At which pressure does the volume per atom of GaCuSeO (R3m) come to 15.603 Å³, within 0.050 Å³? This is found out here by a series of calculations with PBEsol, carried out in VASP 6.6.1. Runs are restricted to a fixed set of settings, namely 0, 1.5, 3 and 6 GPa.

At 0 GPa, the first run gives 16.101 Å³. The result obtained so far is too high. This can be corrected by using the fact that pressure lowers the volume per atom. On that basis 3 GPa is chosen, giving 15.603 Å³. The difference from the target, 15.603 Å³, is now within the tolerance, so the search can be ended.